The aim here is to find the biaxial strain in the (001) plane at which K2Te (antifluorite) has a minimum direct gap of 2.241 eV, within 0.007 eV. The calculations use PBEsol in Quantum ESPRESSO. Runs exist for -2, -1, 0, +1 and +2 % and for no other settings.

Starting at +2 %, we get 2.146 eV. At the end of the range, the first run gave a value that is too low. That leaves settings on one side only. Next is +1 %, which gives 2.193 eV. A straight line through the last two runs reaches the target at about 0.0 %. The nearest available setting is 0 %, which gives 2.239 eV. This lands within the tolerance around the target of 2.241 eV, so no further runs are needed.

The table below lists every run from the text above, from first to last.

| strain (%) | minimum direct gap (eV) |
|---|---|
| 2 | 2.146 |
| 1 | 2.193 |
| 0 | 2.239 |